We want to find the share of Zn replaced by Hg that brings the density of Zn2TeS (P3m1) to 6.605 g/cm³, give or take 0.100 g/cm³, using PBEsol in VASP 6.6.1. Runs can be done at 0, 25, 50, 75 and 100 %, but not at any setting in between or beyond.

At 0 %, the first result is 5.138 g/cm³. Starting at one end of the range gave a value below what we want. From here the search can only go one way, so we try 25 %. The result is 5.929 g/cm³.

Drawing a straight line through the last two points puts the target near 46 %, so we run at 50 %, the closest setting available, and get 6.634 g/cm³. That meets the target of 6.605 g/cm³. The search is complete after three runs.

Here is the full list of runs, kept in the order in which we made them.

| share replaced (%) | density (g/cm³) |
|---|---|
| 0 | 5.138 |
| 25 | 5.929 |
| 50 | 6.634 |